For GeSn3O8 (Immm), which strain along [010] under uniaxial stress brings the minimum direct gap to 0.306 eV, within 0.005 eV? We calculate it with PBEsol, using SIESTA. Structure relaxation was done first, with PBE, and the values here build on those structures. Only -1.5, -0.75, 0, +0.75 and +1.5 % are possible settings for a run here.

We start at 0 % and get 0.354 eV. This is above the target, and one run is not enough to know which way to move. At -0.75 % the result is 0.383 eV.

From the last two runs, a straight line gives about +1.24 %. Closest available is +1.5 %, which gives 0.308 eV. The result matches 0.306 eV within the tolerance, which ends the search after three runs.

All the runs so far appear below, from first to last.

```
strain (%)	minimum direct gap (eV)
0	0.354
-0.75	0.383
1.5	0.308
```